Searching point defects in crystals that contain tin for a wanted change in volume per atom

The task is to find which of 13 point defects in crystals that contain tin has a change in volume per atom of -1.994 %, within 0.200 %. For this, the change in volume per atom of one candidate after another is calculated with PBE+D3(BJ), using the unnamed code. Before the search is started, the known values of distance to the site's neighbours for the candidates are listed, taken from earlier calculations.

```
candidate,crystal structure,defect,mean distance to neighbours (Å)
TiSnSe3S,Pm,25% Sc,2.659
HfNbSnS6,P3m1,"Cl-doped, cell of 36 atoms",2.711
HfSnS4,P-3m1,25% Sb,2.600
NbSn2Se2S4,P3m1,"As-doped, cell of 36 atoms",2.696
Zr2Sn2Se5S3,Cm,"Br-doped, cell of 24 atoms",2.882
SnSeS,P3m1,"Sb-doped, −1.2% biaxial strain in the (0001) plane, cell of 27 atoms",2.918
Hf2SnSe6,P-3m1,"N-doped, cell of 36 atoms",2.067
SnPb2I6,P-3m1,"S-doped, cell of 36 atoms",2.781
GeSnSe4,P-3m1,"Al-doped, cell of 24 atoms",2.586
Sn2TeSeS2,P3m1,"Br-doped, cell of 36 atoms",2.918
Sn4Se3S5,Pm,12.5% Nb,2.542
HfSn2SeS5,P3m1,"Te-doped, cell of 36 atoms",2.853
GeSnSe2S2,Pm,"Al-doped, cell of 24 atoms",2.520
```

Earlier results for point defects in crystals that contain tin show that those with a larger distance to the site's neighbours mostly have a larger change in volume per atom. This is used to guide the choice of the next candidate. A value of 1.201 % is obtained for Te-doped HfSn2SeS5, the first candidate. The result lies above the target. For this reason Al-doped GeSnSe2S2 is taken next, as its distance to the site's neighbours is smaller (2.520 Å). A value of -0.305 % is obtained. A linear estimate from the last two results gives a distance to the site's neighbours of about 2.147 Å for the target. Among those left, N-doped Hf2SnSe6 is nearest with 2.067 Å. It gives -2.106 %. Since the result is close enough to the target, -1.994 %, this crystal is taken as the answer.